The goal is an elastic constant C44 of 68.77 GPa, with a tolerance of 2.00 GPa, among 13 crystals that contain silver. We work through them one by one with LDA calculations in GPAW.

So before starting, here is the volume per atom of each candidate, as found in earlier calculations.

```
candidate,volume per atom (Å³)
Li3Ag (Fm-3m),15.326
LiMgAgSn (F-43m),17.580
SrAgAs (P6_3/mmc),23.235
Ni2AgSn (Heusler),13.611
Cd2AgAu (Heusler),17.462
Ag3Au (Cu3Au type),16.186
Zn2AgAu (Heusler),14.688
ScAg3C (Pm-3m),15.352
BaAgAs (P-6m2),26.110
AgCl (zinc blende),24.126
CuAgSn (I4/mmm),17.189
ZrZnAg2 (Heusler),16.611
ScGaAg2 (Heusler),16.503
```

So for crystals that contain silver, the earlier results suggest a rule: when the volume per atom is larger, the elastic constant C44 is mostly lower. We use that to pick candidates.

We start with Ag3Au, and its elastic constant C44 comes out at 56.99 GPa. Since that's too low, we look for a smaller volume per atom. For Ni2AgSn the volume per atom is 13.611 Å³, and the result is 86.85 GPa. If we draw a straight line through the last two points, the target sits at a volume per atom near 15.170 Å³. The closest remaining candidate is Li3Ag, at 15.326 Å³, which gives 23.46 GPa. Fitting a straight line through the last two results gives a volume per atom near 14.100 Å³. We pick Zn2AgAu, at 14.688 Å³, the nearest one left, and get 67.37 GPa. This result falls within the tolerance, which makes this crystal the one being looked for.